Search over strain along [1-100] under uniaxial stress for a given volume per atom in Ga6InN7 (R3m)

Calculations with PBEsol in VASP 6.6.1 serve to determine the strain along [1-100] under uniaxial stress at which Ga6InN7 (R3m) reaches a volume per atom of 11.868 Å³, within 0.004 Å³. Calculations can be carried out only at the following settings: -1.5, -1, -0.5 and 0 %.

At −0.5 %, the first run gives 11.895 Å³. So far the result is too high, and stretching a crystal usually gives it more volume. This points to −1.5 % as the next setting, which yields 11.839 Å³. Drawing a straight line through the last two results points to about −0.98 %. At −1 %, the nearest setting available, the result is 11.866 Å³. This meets the target of 11.868 Å³ within the tolerance, and no further runs are needed after three runs.